# Progress on a search of crystals that contain sulfur by elastic constant C33

The question is which of 10 crystals that contain sulfur has an elastic constant C33 of 29.34 GPa, within 2.00 GPa. We calculate the elastic constant C33 with r2SCAN+D3(BJ) in the unnamed code, one candidate at a time.

Previous calculations supply the formation energy of each candidate. They are summarised in the following table.

| candidate | structure | formation energy (eV/atom) |
|---|---|---|
| Al4Se3S | P3m1 | -0.8676 |
| Al4TeSeS2 | P3m1 | -0.7818 |
| NbMoS4 | P-6m2 | -1.1547 |
| LuBiS2O | P4/nmm | -1.9410 |
| Ga4TeSeS2 | P3m1 | -0.6380 |
| GeSeS | P3m1 | -0.2451 |
| GeSnSe2S2 | P3m1 | -0.3496 |
| YBiS2O | P4/nmm | -2.0110 |
| In4TeSeS2 | P3m1 | -0.6275 |
| NbS2 | P6_3/mmc | -1.2786 |

A useful guide comes from earlier results for crystals that contain sulfur: where the formation energy is higher, the elastic constant C33 is mostly lower.

A first run for NbMoS4 yields 57.99 GPa. The target lies lower, so we went to a crystal with a higher formation energy: GeSnSe2S2, at -0.3496 eV/atom, which gives 30.09 GPa. This crystal meets the target within the tolerance, so no further candidates were needed after two runs.